### Selection by longitudinal speed of sound from crystals that contain magnesium

Among 14 crystals that contain magnesium, which one has a longitudinal speed of sound of 3.7 km/s to within 0.2 km/s? I find out by calculating candidates one by one with MACE-MPA-0, in MACE. Earlier calculations give the following values of mean nearest-neighbour distance for the candidates.

| candidate | structure | mean nearest-neighbour distance (Å) |
|---|---|---|
| MgMn3F8 | Immm | 2.090 |
| Ca2MgSe3 | Cc | 2.690 |
| Mg2BiSb3O12 | Cmm2 | 2.019 |
| SrCaMg2O8 | P-1 | 1.752 |
| MgGe2O5 | P-1 | 1.837 |
| Mg3Cd5O8 | Pm | 2.075 |
| MgHg5Se3S3 | Pm | 2.593 |
| CaMgCr4O8 | F-43m | 2.032 |
| MgTeO | R3 | 2.106 |
| Mg3CoO4 | Pm | 1.984 |
| MgZn2HgTe4 | P-4m2 | 2.738 |
| Mg2Cd2SeS3 | Amm2 | 2.520 |
| CaMgSe2 | C2/m | 2.698 |
| MgCdHg2Te3S | Pm | 2.711 |

For crystals that contain magnesium, earlier results show that a lower longitudinal speed of sound mostly comes with a larger mean nearest-neighbour distance. This guides my choice among the candidates. Mg3Cd5O8 comes first and gives 4.9 km/s. The value exceeds the target. Next comes MgTeO, with a larger mean nearest-neighbour distance of 2.106 Å, and it gives 3.6 km/s. This crystal fits 3.7 km/s, and it ends the search after two runs.